Search for the biaxial strain in the (0001) plane that sets the maximum zone-centre phonon frequency without LO shift of SiC (wurtzite)

We determine, with PET-OMat-S calculations in UPET, the biaxial strain in the (0001) plane that brings the maximum zone-centre phonon frequency without LO shift of SiC (wurtzite) to 798.2 cm⁻¹ within 1.0 cm⁻¹. Calculations are available only at -1.5, -0.75, 0, +0.75 and +1.5 %.

At 0 %, the first run yields 805.9 cm⁻¹. This exceeds the target. A second run at −1.5 % is needed to find the direction, and it gives 819.0 cm⁻¹. A straight line through the two latest runs meets the target at roughly +0.88 %. The next run is therefore at +0.75 %, the nearest available setting, giving 798.4 cm⁻¹. This run is within the tolerance, and the search concludes after three runs.